# A search over the shear strain between [010] and [001] for a target mean nearest-neighbour distance of NbWCN (Pmm2)

For NbWCN (Pmm2), I determine with r2SCAN calculations in VASP the shear strain between [010] and [001] at which the mean nearest-neighbour distance comes to 2.1771 Å within 0.0007 Å. For this question I was limited to 0, +2.25, +4.5 and +6.75 %.

The initial run at 0 % gives a value of 2.1909 Å. My first result, obtained at one limit of the settings, exceeded the target. With only one direction left to explore, I ran +2.25 % next and obtained 2.1862 Å. Following a straight line through the last two runs, the target should lie near +6.6 %. The nearest available setting, +6.75 %, gives 2.1772 Å. This matches the target of 2.1771 Å within the tolerance, so I stopped the search after three runs.